The question was at which biaxial strain in the (001) plane the minimum direct gap of Mg2ZnCdSeS3 (Cm) reaches 2.53 eV, to within 0.01 eV. I've tried to answer it with r2SCAN calculations in GPAW. We can run at -2.4, -1.2, 0, +1.2 and +2.4 %, but not at anything in between or beyond those.

The first run, at 0 %, gave 2.60 eV. That is above the target. To see which way the value moves, a second run was needed, and at +2.4 % it gave 2.45 eV.

A linear estimate from the last two points puts the target at roughly +1.1 %, so the next run was at +1.2 %, the closest available setting, giving 2.53 eV. That falls within the tolerance, so no further runs were needed.